# Setting the volume per atom of ZnBeS2 (P-4m2) by adjusting the strain along [001] under uniaxial stress

This page records a search for the strain along [001] under uniaxial stress at which the volume per atom of ZnBeS2 (P-4m2) comes to 16.541 Å³, with a tolerance of 0.009 Å³. All runs use PBEsol in VASP 6.6.1. Only the settings -3.6, -2.4, -1.2 and 0 % are available for runs.

Starting at 0 %, the result is 16.599 Å³.

The current value is too high. It is known that stretching a crystal usually gives it more volume, so -1.2 % is the sensible next step. The run at -1.2 % gives 16.540 Å³. The result lies within the tolerance, which ends the search after two runs.